Here the target is a formation energy of -0.623 eV/atom for NiPdSi (P-62m), within 0.005 eV/atom, and the quantity we vary is the share of Pd replaced by Ir. Calculations are done with PET-OMat-S in UPET. Keep in mind that calculations are available only at 0, 33.3, 66.7 and 100 %, so the answer has to be one of these settings.

Starting at 33.3 %, we find -0.598 eV/atom.

Too high. To learn which direction helps, we make a second run at 0 % and obtain -0.621 eV/atom.

That is within the tolerance, which ends the search after two runs.